Search for the biaxial strain in the (001) plane that gives La2CrO6 (I-42m) a target volume per atom

At which biaxial strain in the (001) plane does La2CrO6 (I-42m) have a volume per atom of 15.80 Å³? A deviation of up to 0.01 Å³ is accepted. The search uses PBE calculations run in VASP 6.6.1. No runs can be made at settings other than -1.5, -1, -0.5 and 0 %.

Run 1: 0 %. Result: 16.02 Å³.

The last result was too high. It follows from physics that stretching a crystal usually gives it more volume. The search accordingly proceeds to -1 %. The run gives 15.87 Å³.

Drawing a straight line through the last two runs puts the target at about -1.47 %. The run is made at -1.5 %, as close as possible. It gives 15.79 Å³.

This value is within the tolerance around the target of 15.80 Å³. The search is complete after three runs.